Which of these 12 crystals of three elements reaches a phonon-limited resistivity at 300 K of 8 μΩ cm, to within 1 μΩ cm? Candidates were calculated one by one, r2SCAN in the unnamed code. Each candidate already has a calculated Fermi velocity from earlier work. These are the values:

| candidate | structure | mean Fermi velocity (×10⁵ m/s) |
|---|---|---|
| TiTaMo2 | Heusler | 5.00 |
| TaNbC2 | R-3m | 7.68 |
| TaNb2W | Heusler | 6.31 |
| Mo2GeC | P-6m2 | 4.63 |
| InNiAu2 | I-4m2 | 7.05 |
| HfTiN2 | R-3m | 6.46 |
| AlCuPt2 | P4/mmm | 6.58 |
| Ti2NiMo | Heusler | 3.52 |
| PtRhSi | half-Heusler | 9.30 |
| PtRhMo2 | Pmm2 | 5.61 |
| Mo2BAs | P-6m2 | 4.38 |
| ZnNiSb | half-Heusler | 8.86 |

For crystals of three elements, previous results show a trend: higher Fermi velocity, mostly lower phonon-limited resistivity at 300 K. The choice of candidates follows it.

Starting with PtRhSi, the phonon-limited resistivity at 300 K comes out as 3 μΩ cm. That is below target. Next is ZnNiSb, with a lower Fermi velocity of 8.86 ×10⁵ m/s. Result: 8 μΩ cm. This crystal meets the target within the tolerance. Total: two runs.